The runs below seek the biaxial strain in the (0001) plane at which TaV2MoCN3 (P3m1) has a volume per atom of 9.38 Å³, within 0.04 Å³. All of them were carried out with r2SCAN in the unnamed code. Because runs are possible only at -2.4, -1.2, 0, +1.2 and +2.4 %, any setting outside this list lies beyond what the data set can address.

A first calculation at -2.4 % returns 9.27 Å³. The result up to here was too low. Given that stretching a crystal usually gives it more volume, the appropriate next setting was -1.2 %, and it gave 9.45 Å³. No setting met the tolerance. -2.4 % and -1.2 % are neighbouring settings whose results lie on either side of the target of 9.38 Å³, but neither comes close enough. The closer of the two is -1.2 %, with 9.45 Å³, and a straight line between the two results reaches the target at about -1.7 %.